### Crystals that contain aluminium and their minimum direct gaps: finding the one we needed

Here the task was to find, among 14 crystals that contain aluminium, a crystal with a minimum direct gap of 2.82 eV (tolerance 0.10 eV). We worked through them one by one with PBE0 calculations in PySCF. We did not relax the structures in these runs. That had been done beforehand with PBEsol.

For every candidate the mean atomic mass was on hand from the start, listed in the table below.

```
candidate    structure  mean atomic mass (u)
Al4AsP3          P-43m                    34
AlB2PN2           P3m1                    18
AlH3              R-3c                     8
AlP           wurtzite                    29
TaAlC2          P6_3mc                    58
Al3InSb2As2      P-4m2                    74
GaAlP2           P-4m2                    40
AlIn2As3          P3m1                    80
AlGa2As3          P3m1                    65
ScAlInN3          P3m1                    38
Al3P2N            P3m1                    26
Al4SbAs2P          I-4                    51
InAlN2            P3m1                    42
Al3AsP2           P3m1                    36
```

Among crystals that contain aluminium, earlier results showed a higher mean atomic mass mostly going with a smaller minimum direct gap, and that guided which candidate we picked. The search began with ScAlInN3, at 4.25 eV. Since the result was above the target, we moved to a higher mean atomic mass and took AlGa2As3 (65 u), which gave 2.12 eV. Going by a straight line through the two latest results, we wanted a mean atomic mass near 56 u. That pointed to TaAlC2, with 58 u, which gave 2.54 eV. A straight line through the last two results put the target at a mean atomic mass of about 53 u. Of the crystals left, Al4SbAs2P came nearest, with 51 u, and it gave 2.43 eV. Against the rule, Al4SbAs2P ended up further from the target, a reminder that mean atomic mass was not everything. We carried on. To bring the value up, the next pick had a lower mean atomic mass. It was InAlN2, whose mean atomic mass was 42 u, and the result was 2.77 eV. This was the crystal we wanted, so we stopped there.